This part of the work searches over biaxial strain in the (110) plane for LiCl (rock salt) until its density matches 2.068 g/cm³ to within 0.006 g/cm³, using r2SCAN calculations in VASP. Runs are only possible at -2, -1, 0, +1 and +2 %.

First up is the run at +1 %, which gives 2.080 g/cm³. Our current value is too high, and stretching a crystal usually lowers its density. That tells us which side to search, so the next setting was +2 %, giving 2.049 g/cm³. The search ends without a match. The target of 2.068 g/cm³ falls between the results for +1 % and +2 %, two neighbouring settings, yet both miss the tolerance. +1 % comes closest at 2.080 g/cm³, and interpolating linearly puts the target at roughly +1.4 %.